Exercise: setting the uniaxial stress of Zr3CN (R-3) by changing the strain along [0001] under uniaxial stress

Using r2SCAN in VASP, we search for the strain along [0001] under uniaxial stress at which the uniaxial stress of Zr3CN (R-3) equals -4.626 GPa within 0.500 GPa. The settings you can choose from are -1.6, -0.8, +0.8 and +1.6 %, and nothing in between can be run.

Our first run is at +0.8 %. The result is 2.348 GPa. The current value is too high. We know that more stretching needs more tensile stress. That points to -0.8 % as the next setting, and it gives -2.394 GPa.

A straight line through the last two runs reaches the target at about -1.55 %. The nearest available setting is -1.6 %, which gives -4.828 GPa. The target is reached at -1.6 %, with -4.828 GPa. In total, three runs were made.